**HfN (rock salt): mean nearest-neighbour distance controlled by share of Hf replaced by Nb**

The question is which share of Hf replaced by Nb gives HfN (rock salt) a mean nearest-neighbour distance of 2.2319 Å, allowing 0.0030 Å. It is settled by PBEsol calculations in VASP 6.6.1. Of all possible settings, only 0, 25, 50, 75 and 100 % are covered by calculations.

At 100 %, the starting point, the result is 2.1888 Å. Too low a value at the very first setting, which lies at one end of the range, leaves settings on one side only. Of these, 50 % is tried next and gives 2.2166 Å. On a straight line through the previous two results the target falls at about 22 %. Running at 25 %, the nearest setting, gives 2.2316 Å. With that, the result lies within the tolerance, and the search stops after three runs.